### The pressure at which ReO3 (ReO3 type) reaches a given volume per atom

The runs below search for the pressure that gives ReO3 (ReO3 type) a volume per atom of 12.98 Å³, allowing 0.05 Å³ either way. They were done with PBEsol in VASP 6.6.1. The data set contains runs for 0, 5, 10, 15 and 20 GPa, and for no other settings.

Starting at 0 GPa, the calculation gives 13.36 Å³.
We know that pressure lowers the volume per atom. With the value so far too high, the next run is placed at 5 GPa. It gives 13.12 Å³.
From a straight line through the last two points, the target lies at about 7.9 GPa. The run at 10 GPa, which is closest to that, gives 12.89 Å³.
The search ends without a match. Of the available settings, 5 GPa and 10 GPa are neighbours, and their results fall on either side of 12.98 Å³. Neither lies within the tolerance. The nearer one is 10 GPa, at 12.89 Å³. Interpolating linearly between them gives about 8.0 GPa for the target.